In this example, the question is at which pressure the change in volume per atom of Pt2Si (I4/mmm) reaches -1.1 %, within 0.2 %. To answer it, we run calculations with PBEsol in the unnamed plane-wave code. Keep in mind that runs can only be done at the following settings: 2, 4, 6 and 8 GPa.

As a first run, we take 2 GPa. This gives -0.8 %. The first run already used a setting at the end of the range, and its value came out too high. That leaves only the settings on one side of it, so the next run uses 6 GPa. It gives -2.4 %. The target lies between the results at 2 GPa and 6 GPa, so the next run is at 4 GPa, between the two. It gives -1.7 %. No setting gives a result within the tolerance. The two neighbours 2 GPa and 4 GPa have results on either side of the target of -1.1 %, and 2 GPa is the closer of them with -0.8 %. A straight line between the two results would meet the target at about 2.7 GPa.

Here is a summary of all the runs, arranged in the order in which they were performed.

```
pressure (GPa),change in volume (%)
2,-0.8
6,-2.4
4,-1.7
```